Candidates for a given density of states near the Fermi level from crystals of three elements

Among 11 crystals of three elements, which one has a density of states near the Fermi level of 0.29 states/eV per atom? The tolerance is 0.02 states/eV per atom. Candidates are calculated one after another with r2SCAN in GPAW. Earlier calculations give the mean nearest-neighbour distance for every candidate. The following table lists them.

| candidate | structure | mean nearest-neighbour distance (Å) |
|---|---|---|
| TiNbRu2 | Heusler | 2.700 |
| AlCu2Pt | Heusler | 2.578 |
| HfMoSi2 | Pmm2 | 2.635 |
| MgSc2C2 | P-3m1 | 2.348 |
| BaPd2As2 | P4/mmm | 2.748 |
| BaIr2B2 | I4/mmm | 2.387 |
| NbAlC2 | P4/mmm | 2.190 |
| TlHgBr3 | cubic perovskite | 2.998 |
| B3AsN2 | P3m1 | 1.634 |
| YTaN2 | P6_3/mmc | 2.270 |
| InSnTe2 | P4/mmm | 3.132 |

Earlier results for crystals of three elements show that those with a larger mean nearest-neighbour distance mostly have a higher density of states near the Fermi level. This trend guides the choice of candidates.

1. First, BaIr2B2 is calculated. The result is 0.23 states/eV per atom.
2. The target is higher than this result. A candidate with a larger mean nearest-neighbour distance is therefore chosen. AlCu2Pt, at 2.578 Å, gives 0.30 states/eV per atom.

This is the crystal that was looked for. No further candidates need to be checked.